At what strain along [001] under uniaxial stress does the volume per atom of TiMo (Cmmm) reach 15.442 Å³, within 0.009 Å³? Calculations with PBEsol in VASP answer this. The settings that can be computed are -1.5, 0, +1.5 and +3 %.

At 0 %, the first result is 15.380 Å³. So far the result is too low. Since stretching a crystal usually gives it more volume, the search moves to +3 %. The value there is 15.505 Å³. The last two points, joined by a straight line, meet the target at about +1.5 %. The closest setting on offer is +1.5 %. There the value is 15.445 Å³. The result meets the target within the tolerance. No further runs are needed.